# BaNaTiBiO6 (F-43m): the strain along [001] under uniaxial stress that gives the wanted density

The strain along [001] under uniaxial stress at which the density of BaNaTiBiO6 (F-43m) reaches 6.40 g/cm³, within 0.01 g/cm³, is sought by calculations with PBEsol in VASP. Calculations are available for -2, -1, 0, +1 and +2 % only.

At 0 %, the first run yields 6.37 g/cm³.
The result is too low, and stretching a crystal usually lowers its density. The next setting is therefore -2 %, for which 6.44 g/cm³ is obtained.
A straight line through the last two runs reaches the target at about -0.9 %. The nearest available setting, -1 %, gives 6.41 g/cm³.
With this, the tolerance is satisfied. In total, three runs were made.